**Finding the pressure that gives Si5SnC6 (P3m1) a chosen band gap**

At which pressure does the band gap of Si5SnC6 (P3m1) come to 0.67 eV, within 0.01 eV? This is answered with calculations using PBEsol in VASP 6.6.1. At settings other than 0, 5, 10 and 15 GPa, no runs could be done.

We start at 0 GPa, which gives 0.80 eV.

With the first run at the limit of the range and its value too high, only the settings on the far side were left to try. 10 GPa came next and gave 0.67 eV.

The difference from the target is within the tolerance, and the search was complete after two runs.